### Adjusting share of Si replaced by Ge to reach a set lattice parameter b for TiSi2 (Fddd)

For TiSi2 (Fddd), the share of Si replaced by Ge giving a lattice parameter b of 8.4365 Å within 0.0200 Å is sought by calculation (r2SCAN, VASP). Only the following settings are open for runs: 0, 25, 50, 75 and 100 %.

Initial setting 100 %. Result: 8.6224 Å.

The starting setting was the end of the available range, and its value was too high. The search can move in one direction only. Next: 50 %, giving 8.4357 Å.

That meets the target 8.4365 Å within tolerance. Search stopped after two runs.